Screening crystals of space group R-3m for a target maximum zone-centre phonon frequency without LO shift

Task: among 14 crystals of space group R-3m, find one with a maximum zone-centre phonon frequency without LO shift of 222.4 cm⁻¹ ± 20.0 cm⁻¹. Each candidate is calculated separately with PET-OMAD-S in UPET. Table: volume per atom of each candidate, from earlier calculations.

| candidate | volume per atom (Å³) |
|---|---|
| Al4C3 | 11.5 |
| Sr2NCl | 22.3 |
| LiYSe2 | 22.2 |
| Mg3In2 | 23.0 |
| InCuO2 | 13.7 |
| ZrHf4N5 | 11.5 |
| CdSnSe2 | 24.3 |
| ZnGeN2 | 9.5 |
| NaBiSe2 | 26.4 |
| CdSn3Se4 | 25.3 |
| KTlO2 | 15.6 |
| ZrTi6N7 | 9.6 |
| CaPb3Se2S2 | 26.4 |
| AgInTe2 | 26.1 |

The volume per atom serves as a guide here, since earlier results for crystals of space group R-3m show that a larger volume per atom mostly comes with a lower maximum zone-centre phonon frequency without LO shift.

Starting with ZrTi6N7, the maximum zone-centre phonon frequency without LO shift comes out at 621.4 cm⁻¹. Too high, so next comes a crystal with a larger volume per atom: LiYSe2, at 22.2 Å³. It gives 277.5 cm⁻¹. A straight line through the last two results gives a target volume per atom of about 24.2 Å³. CdSnSe2, at 24.3 Å³, is the closest one left and yields 148.0 cm⁻¹. A straight line through the last two results puts the target at a volume per atom of about 23.1 Å³. Nearest among the rest is Mg3In2 (23.0 Å³), which gives 216.9 cm⁻¹. This crystal matches the target value 222.4 cm⁻¹, so the search stops after four runs.